The question addressed here is which biaxial strain in the (001) plane gives BeTe (zinc blende) a mean nearest-neighbour distance of 2.4386 Å, with a tolerance of 0.0010 Å. The answer is obtained from PET-OMAD-S calculations in UPET. Calculations are available only at the following settings: 0, +0.75, +1.5 and +2.25 %.

A first calculation is carried out at 0 %. It gives 2.4314 Å. The present value is too low. As stretching a crystal usually moves its atoms apart, the appropriate next setting is +0.75 %. The calculation at this setting gives 2.4385 Å. The result matches the target within the tolerance, and the workflow stops after two runs.